Strain along [001] under uniaxial stress as a control on the volume per atom of Pb2SeS (P2_1/m)

Using MACE-MPA-0 in MACE, we look for the strain along [001] under uniaxial stress that brings the volume per atom of Pb2SeS (P2_1/m) to 28.84 Å³, within 0.02 Å³. The answer has to come from a fixed set of settings, because runs are possible only at -2.4, -1.2, 0, +1.2 and +2.4 %.

At -2.4 %, our first run yields 28.55 Å³.

The value so far is too low. Since stretching a crystal usually gives it more volume, we move to -1.2 %, which gives 28.65 Å³.

The last two runs, joined by a straight line, put the target at about +1.1 %. We take +1.2 % as the nearest setting and find 28.84 Å³.

We are now within the tolerance, so no further run is needed. The search takes three runs in total.